### Finding the pressure at which KBe2BO3F2 (R32) has a desired birefringence

The aim was to find the pressure at which KBe2BO3F2 (R32) attained a birefringence of -0.061 within 0.003. Calculations were performed with PBEsol in VASP. Only the settings 0, 5, 10, 15 and 20 GPa were available for the calculations.

A first calculation was performed at 20 GPa and yielded -0.040. An extreme setting was used first, and its result was too high. This left settings on one side only. Of these, 15 GPa was calculated next, with a result of -0.049. A straight line through the last two runs reached the target at about 8.3 GPa. The nearest available setting, 10 GPa, gave -0.063. This value fell within the tolerance, so the search was concluded after three runs.

For reference, the complete set of runs is tabulated below in the order of execution.

| pressure (GPa) | birefringence, extraordinary less ordinary index |
|---|---|
| 20 | -0.040 |
| 15 | -0.049 |
| 10 | -0.063 |